The question was at which biaxial strain in the (100) plane the density of Ga8As3P5 (Pm) reaches 4.423 g/cm³, within 0.007 g/cm³. I answered it with PET-OMat-S calculations in UPET 0.3.1. For the setting itself, the options are limited to 0, +0.5, +1 and +1.5 %.

Starting at 0 %, the calculation gave 4.437 g/cm³. With the current value too high, and given that stretching a crystal usually lowers its density, the sensible next step was +0.5 %. It produced 4.403 g/cm³. Neither of the adjacent settings 0 % and +0.5 % gets within the tolerance, although 4.423 g/cm³ lies between what they give. The best of them is 0 %, with 4.437 g/cm³. By linear interpolation the target would be reached at about +0.21 %, which is not one of the available settings.